At which biaxial strain in the (0001) plane does the volume per atom of TaNbC (P3m1) come to 14.02 Å³, within 0.03 Å³? I used PBEsol calculations in VASP 6.6.1 to find out. My runs can be set up at -1.5, -0.75, 0, +0.75 and +1.5 % and nowhere else.

The first run, at 0 %, gives 13.72 Å³.

So far the value is too low. Since stretching a crystal usually gives it more volume, I moved to +0.75 %, which gives 13.86 Å³.

A straight line through the two latest runs points to about +1.61 %. The nearest available setting is +1.5 %, where I obtained 14.01 Å³.

With this result the search is finished, after three runs in total.